In this exercise we ask at which strain along [010] under uniaxial stress the volume per atom of Al2GaInP4 (Pm) reaches 22.716 Å³, within 0.020 Å³. We answer the question with GFN1-xTB calculations in tblite 0.8.0. Keep in mind that runs are available only at -1.5, -0.75, 0, +0.75 and +1.5 %, so the answer has to be one of these values.

As a starting point we take -0.75 %, and the result is 22.635 Å³. Our current result is too low, and we know that stretching a crystal usually gives it more volume. This tells us which side of the range to search, and the next run, with +0.75 %, gives 22.788 Å³. A linear estimate from the last two runs puts the target at roughly +0.04 %. The nearest setting available is 0 %, which gives 22.713 Å³. This result is within the tolerance, which completes the search.